### Solution: picking one of the crystals of space group R-3 with a set mean nearest-neighbour distance

Using optPBE-vdW in VASP, candidates among 14 crystals of space group R-3 are calculated one by one until one has a mean nearest-neighbour distance within 0.02 Å of 2.19 Å. Known in advance is the mean atomic mass of every candidate:

```
candidate  mean atomic mass (u)
La2MnCdO6                    54
PdSnCl6                      55
CaLa2MnO6                    47
La2MnZnO6                    49
Ba2ScBiO6                    62
Sr2ScBiO6                    53
SnI3                        125
CdGeO3                       47
La2MnNiO6                    49
SiI3                        102
MgGeO3                       29
Ba2LaRuO6                    61
Ca2ScBiO6                    43
PdSnH6                       29
```

For crystals of space group R-3, earlier results suggest that a higher mean atomic mass mostly comes with a larger mean nearest-neighbour distance. The candidates are picked with this in mind. The search begins with MgGeO3, which gives 1.92 Å. To bring the value up, La2MnCdO6 is taken next, since its mean atomic mass is higher (54 u). The result is 2.06 Å. Since the value is too low, the search moves to a higher mean atomic mass. The choice is Ba2ScBiO6 (62 u), which gives 2.26 Å. By a linear estimate from the last two results, the target lies at a mean atomic mass near 59 u. Closest among the rest is Ba2LaRuO6, at 61 u, which gives 2.18 Å. The search therefore ends here, after four runs, with the crystal that reaches 2.19 Å.